The target is a lattice parameter a of 4.2778 Å for CoNiW4 (R-3m), with a tolerance of 0.0020 Å. The setting varied is pressure, and each point is calculated with PET-OMat-S in UPET 0.3.1. No settings other than 0, 3, 6 and 9 GPa can be run.

A first calculation at 0 GPa returns 4.2942 Å.

The value so far is too high. Since pressure usually shortens the lattice parameters, the next run uses 6 GPa, which gives 4.2651 Å.

A straight line through the last two runs reaches the target at about 3.4 GPa. The nearest available setting is 3 GPa, which gives 4.2791 Å.

This is within the tolerance, so the search ends after three runs.